Calculations with LAK, performed in VASP, are used to locate the strain along [100] under uniaxial stress at which Sc2AlInN4 (Cmmm) has a density of 5.39 g/cm³, within 0.01 g/cm³. Within this study, a crystal can be computed at -2, -1, 0, +1 and +2 % only.

The search begins at 0 %, where the result is 5.33 g/cm³. It is well established that stretching a crystal usually lowers its density. As the current result was too low, the setting −1 % was the sensible next choice, and it returned 5.36 g/cm³. A linear estimate from the two most recent results points to roughly −2.0 %. The closest setting that can be used is −2 %, and it yields 5.39 g/cm³. The value is acceptably close to 5.39 g/cm³, and no further runs are required.

The runs described above are gathered here in a single table, arranged in the order of their execution.

```
strain (%),density (g/cm³)
0,5.33
-1,5.36
-2,5.39
```